The aim is to find the biaxial strain in the (001) plane that brings the volume per atom of Zr2VRu3Si3 (Amm2) to 15.521 Å³, within 0.040 Å³. This is done by a sequence of calculations with MACE-MPA-0 in MACE 0.3.16. The settings open to calculation are restricted to -2.4, -1.2, 0, +1.2 and +2.4 %.

A value of 15.294 Å³ results from the first run, at 0 %. Because the current result is too low and stretching a crystal usually gives it more volume, the search proceeds to +2.4 %. The value found there is 15.692 Å³.

From a straight line through the two most recent results, the target is expected at about +1.4 %. At +1.2 %, the closest setting available, 15.495 Å³ is obtained. This value lies within the tolerance of the target, so the search is concluded after three runs.